The task: find, among 13 crystals of space group R3m, a crystal whose minimum optical phonon frequency is 80.57 cm⁻¹, within 2.00 cm⁻¹. Each candidate gets its own PBE calculation in GPAW 26.7.0.

Earlier calculations give the volume per atom of each candidate:

| candidate | volume per atom (Å³) |
|---|---|
| LiGaAsI | 27.92 |
| AlSbP2 | 26.75 |
| ZnCdTeSe | 29.41 |
| SnPbTe3 | 33.49 |
| K4BeAsP | 33.69 |
| Al2SbAs | 26.75 |
| Si3Sn | 24.00 |
| In2SbAs | 32.71 |
| Ga2SbAs | 26.96 |
| ScTaPd2Sn2 | 20.89 |
| Y2Pt2SbAs | 23.10 |
| GaInAsP | 25.21 |
| AlInSbP | 27.88 |

For crystals of space group R3m, earlier results link a larger volume per atom to a lower minimum optical phonon frequency in most cases. We let this steer the search. Our first choice, Al2SbAs, yields 60.22 cm⁻¹. The value is too low. Next comes ScTaPd2Sn2, whose volume per atom of 20.89 Å³ is smaller, and it gives 81.00 cm⁻¹. That value matches the target, 80.57 cm⁻¹, and the search ends after two runs.